# Determination of the biaxial strain in the (001) plane that sets the mean nearest-neighbour distance of SiSnTe (P4/nmm)

Question: at which biaxial strain in the (001) plane does the mean nearest-neighbour distance of SiSnTe (P4/nmm) reach 2.9358 Å, within 0.0020 Å? Calculations with r2SCAN+rVV10 in VASP are used to answer it. Only the settings 0, +0.8, +1.6 and +2.4 % are accessible to the calculations.

The first run, at 0 %, gives 2.8944 Å. The current value is too low. Since stretching a crystal usually moves its atoms apart, the next run moves to +0.8 %, which gives 2.9081 Å. By a linear estimate through the last two points, the target lies at about +2.42 %. The next run uses +2.4 % and yields 2.9358 Å. This meets the target of 2.9358 Å within the tolerance, and the search is complete after three runs.